The 8 films with (010) faces are searched for a net spin moment per atom of 0.193 μB, within 0.040 μB, by calculating one candidate at a time with PBEsol in Quantum ESPRESSO. Values of density of states near the Fermi level for the candidates, taken from earlier calculations:

```
candidate        crystal structure                     film  DOS within 0.2 eV of the Fermi level (states/eV per atom)
CoNiPt(010)                   Imm2                    3.6 Å                                                      1.523
Ti3CrCN3(010)                   Cm                    4.5 Å                                                      0.540
CrCo2Pd3O6(010)               C2/m                    8.5 Å                                                      0.639
FeCo2Ru(010)                     –   8 Å, Ru at the surface                                                      1.282
TiRuO4(010)                   Cmmm                    9.9 Å                                                      0.534
CrPbO4(010)                   Cmmm                    6.7 Å                                                      0.425
Co4SiGe(010)                P2_1/m                    7.4 Å                                                      1.054
CoNi2Si3(010)                    –  10 Å, Co at the surface                                                      0.414
```

The choice is guided by earlier results for films with (010) faces: where the density of states near the Fermi level is higher, the net spin moment per atom is mostly larger as well.

The first candidate is Co4SiGe(010), with a net spin moment per atom of 0.585 μB. Too high, hence a lower density of states near the Fermi level. CrCo2Pd3O6(010), at 0.639 states/eV per atom, gives 0.358 μB. Too high. Next is TiRuO4(010), whose density of states near the Fermi level is lower at 0.534 states/eV per atom, giving 0.183 μB. The value falls inside the tolerance, so the search stops with this crystal.